### Selecting from films that contain hydrogen by ionisation energy

Exercise: search 8 films that contain hydrogen for an ionisation energy of 4.6 eV. The tolerance is 0.1 eV. We calculate one candidate at a time with PBEsol in VASP 6.6.1. The crystal structures were relaxed beforehand with PBE. Before starting, we collect the band gap of each candidate. These results come from earlier calculations and appear in the table below.

| candidate | crystal structure | film | band gap (eV) |
|---|---|---|---|
| Na3HF2(100) | C2/m | 5.0 Å | 3.216 |
| Rb2KScH6(110) | Fm-3m | 9.7 Å | 2.559 |
| CaHF(110) | half-Heusler | 5.8 Å | 3.754 |
| Li5H2I3(110) | – | 11 Å, H at the surface | 2.782 |
| SrH2(111) | fluorite | 10.2 Å | 1.407 |
| SrCaH4(100) | Pmn2_1 | 9.3 Å | 3.049 |
| CsH(110) | CsCl type | 5.4 Å | 2.183 |
| AlHO2(110) | Pnma | 4.1 Å | 3.923 |

Earlier results for films that contain hydrogen show a trend. Those with a larger band gap mostly have a higher ionisation energy. We use this to guide the choice.

The first candidate is Na3HF2(100). Its ionisation energy comes out as 4.3 eV. We are below the target. We therefore move to a larger band gap. The candidate CaHF(110) has 3.754 eV and gives 4.6 eV. The value 4.6 eV for CaHF(110) lies within the tolerance. So CaHF(110) is the answer, found after two runs.